From 11 films with (100) faces, a crystal is to be identified whose work function is 2.469 eV, within 0.080 eV. The work function is obtained one candidate at a time from PBE calculations in VASP 6.6.1.

The mean nearest-neighbour distance of each candidate is known from earlier calculations and is listed below.

| candidate | crystal structure | film | mean nearest-neighbour distance (Å) |
|---|---|---|---|
| PdIr4(100) | C2/m | 11.9 Å | 2.65 |
| TiTa2Mo3(100) | – | 10 Å, Ti at the surface | 2.69 |
| SnSiO4(100) | C2 | 5.0 Å | 1.74 |
| ZrTiPt2Si2(100) | Pmn2_1 | 3.9 Å | 2.55 |
| HfTiSi2Ge2(100) | C2 | 6.6 Å | 2.62 |
| CrMoO4(100) | Cmmm | 13.0 Å | 1.89 |
| NiPtSi2(100) | Pmn2_1 | 5.3 Å | 2.31 |
| ZrGa3(100) | I4/mmm | 7.8 Å | 2.77 |
| TaMo(100) | Cmmm | 9.7 Å | 2.70 |
| Mn2SiGe(100) | P2_1 | 9.3 Å | 2.37 |
| Na2Au(100) | I4/mcm | 11.1 Å | 2.95 |

Among films with (100) faces, the work function has in earlier results mostly fallen as the mean nearest-neighbour distance rises, and the search is guided accordingly.

1. For HfTiSi2Ge2(100), the first candidate, the calculation gives 4.128 eV.
2. To lower the result, the search moves to a larger mean nearest-neighbour distance: Na2Au(100), with 2.95 Å, gives 2.447 eV.

This crystal is therefore the one sought, and the search ends.